**In search of the right strain along [001] under uniaxial stress: the band gap of CaCO3 (Pnma)**

The aim here is to find the strain along [001] under uniaxial stress at which CaCO3 (Pnma) attains a band gap of 4.752 eV, to within 0.005 eV. The answer comes from calculations with PBE+D4, run in CP2K 2026.2. The geometries were not optimised in these calculations but taken from an earlier relaxation with PBE. Calculations are available only at the following settings: -2, -1, 0, +1 and +2 %.

Starting at -1 % gives a value of 4.729 eV. The result is too low. To learn which way the value moves, a second calculation is made at -2 %, which returns 4.749 eV. This meets the target within the tolerance, and two runs were needed in all.